We searched for the biaxial strain in the (10-10) plane that brought the band gap of AlN (P6_3/mmc) to 3.86 eV, within 0.02 eV, using r2SCAN calculations in the unnamed code. The available settings were -1.5, -0.75, 0, +0.75 and +1.5 %, and no runs were made at other values.

At -1.5 %, the first calculation gave 4.19 eV. The first result, obtained at the end of the available range, was too high. Only one direction was left to search, and 0 % was tried next. It gave 4.03 eV. From the last two runs, a linear estimate placed the target near +1.59 %. We used the closest available setting, +1.5 %, and obtained 3.86 eV. That result was close enough to 3.86 eV, so the search stopped after three runs.